Target: a formation energy of -3.4181 eV/atom, within 0.1000 eV/atom, from a pool of 9 crystals that contain titanium. Each run covers one candidate, using LDA in CP2K 2026.2.

The table below lists the mean nearest-neighbour distance for each candidate, as known from earlier calculations.

```
candidate,mean nearest-neighbour distance (Å)
Ti4GeC2 (R3m),2.19
Zr3TiSe8 (P-43m),2.58
TiO2 (rutile),1.93
La2TiZnO6 (R-3),2.03
Sc2Ti2O7 (C2/m),1.85
TiSe (NiAs type),2.55
MgTiB2O6 (R-3),1.51
Zr2TiMoTe8 (P2/m),2.77
Ti2C (Fd-3m),2.07
```

For crystals that contain titanium, earlier results mostly pair a larger mean nearest-neighbour distance with a higher formation energy. Candidates are picked with this in mind.

Starting from Zr2TiMoTe8, the calculated formation energy is -0.6413 eV/atom.

Above target, so we choose a smaller mean nearest-neighbour distance. TiO2 (1.93 Å) gives -3.3947 eV/atom.

Here the search ends, since this is the crystal that was looked for.